Picking out one of the films with (111) faces that contain copper by its surface energy

Among 8 films with (111) faces that contain copper, we look for one with a surface energy of 2.55 J/m², within 0.03 J/m². We calculate candidates one by one with PBEsol in GPAW.

From earlier calculations, each candidate has the following mean nearest-neighbour distance:

| candidate | crystal structure | film | mean nearest-neighbour distance (Å) |
|---|---|---|---|
| Ta3Cu(111) | Cu3Au type | 9.3 Å | 2.79 |
| Cu3Ag(111) | Cu3Au type | 4.3 Å | 2.54 |
| Al3Cu(111) | Cu3Au type | 4.5 Å | 2.71 |
| NiCu2(111) | fluorite | 9.3 Å | 2.31 |
| Cu2O(111) | Pn-3m | 9.8 Å | 1.84 |
| Cu3Au(111) | Cu3Au type | 6.4 Å | 2.59 |
| CoCu2(111) | fluorite | 15.6 Å | 2.33 |
| Cu(111) | fcc | 8.3 Å | 2.51 |

Earlier results for films with (111) faces that contain copper show that those with a larger mean nearest-neighbour distance mostly have a higher surface energy. We use this to guide the choice. We start with Cu3Ag(111), whose surface energy comes out at 1.36 J/m². The result falls short, so we pick Ta3Cu(111), whose mean nearest-neighbour distance is larger at 2.79 Å. We obtain 2.53 J/m². The result lies within the tolerance of the target, which makes this the crystal we seek.